One candidate at a time, the minimum direct gap is calculated with r2SCAN+D3(BJ) in GPAW until one of 12 crystals of three elements gives 2.70 eV within 0.10 eV. Structures: relaxed with PBE before these calculations.

The mean atomic mass is already known for each candidate:

| candidate | structure | mean atomic mass (u) |
|---|---|---|
| SnSiO4 | Cmmm | 35.13 |
| Lu2CdS4 | spinel | 84.37 |
| ZnCd3Te4 | P-43m | 114.13 |
| ZnGeO3 | R-3 | 37.20 |
| ZnIn2Se4 | spinel | 87.27 |
| NaHO | P2_1/m | 13.33 |
| NaCuO | P4/mmm | 34.18 |
| BaCd2P2 | P-3m1 | 84.82 |
| NaLi7O4 | P-43m | 11.30 |
| ZnSiCl6 | R-3 | 38.27 |
| Na2HCl | R-3m | 20.61 |
| Li4HN | I4_1/a | 7.13 |

Earlier results for crystals of three elements show that a higher mean atomic mass mostly goes with a smaller minimum direct gap. This guides the choice of the next candidate.

1. The first candidate, Lu2CdS4, gives 1.58 eV.
2. A lower mean atomic mass should raise the result. Candidate ZnSiCl6 (38.27 u) gives 2.71 eV.

The target was 2.70 eV, and this crystal meets it. Search stopped after two runs.